The target is an estimated Vickers hardness of 8.67 GPa, within 0.20 GPa. There are 10 crystals that contain gallium to choose from. Candidates are calculated one by one, using PBEsol in the unnamed code.

We start from known values. Earlier calculations give the bulk modulus of all candidates, listed here.

| candidate | bulk modulus (GPa) |
|---|---|
| Al3Ga3As4P2 (P1) | 76 |
| Ga5As2P3 (Imm2) | 78 |
| GaIn5N6 (P31m) | 143 |
| AlGa5As2P4 (P3m1) | 73 |
| GaB3As4 (P3m1) | 112 |
| Ga7AsP6 (Cm) | 83 |
| GaInAs2 (P3m1) | 60 |
| Al2GaB3As6 (P3m1) | 91 |
| GaIn5As2P4 (P1) | 65 |
| Ga2In5As7 (R3m) | 58 |

Earlier results for crystals that contain gallium show a trend. Those with a higher bulk modulus mostly have a higher estimated Vickers hardness. This guides the choice.

The first candidate is GaIn5As2P4. Its estimated Vickers hardness comes out at 4.93 GPa. The value is too low. The next crystal, Al2GaB3As6, has a higher bulk modulus: 91 GPa. It gives 8.60 GPa. That is close enough to 8.67 GPa. So this crystal is the answer. It took two runs.